With r2SCAN in VASP, the ionisation energy of 13 sheets that contain indium is calculated in turn to find one within 0.040 eV of 5.597 eV. The mean nearest-neighbour distance of the candidates, taken from earlier calculations, is listed below.

```
candidate	mean nearest-neighbour distance (Å)
In2PbTe4	3.022
AlGa3In4Se2S6	2.378
Ga2InTe3	2.612
In2TeSe	2.718
InI	3.182
In3TeSeS	2.627
In2Sb4Te3Se6	2.811
GaIn5Te3Se3	2.645
Al4GaInTe3Se3	2.513
InSiS3	2.244
In2Ge2S5	2.613
Al2GaIn3Te2Se4	2.532
GaIn5Te6	2.749
```

For sheets that contain indium, earlier results link a larger mean nearest-neighbour distance to lower values of ionisation energy in most cases, which guides the choice of candidate.

Calculated first, InSiS3 gives 6.594 eV. This is more than the target, which points toward a larger mean nearest-neighbour distance. In2Sb4Te3Se6, with 2.811 Å, gives 5.570 eV. This crystal is the one looked for, found after two runs.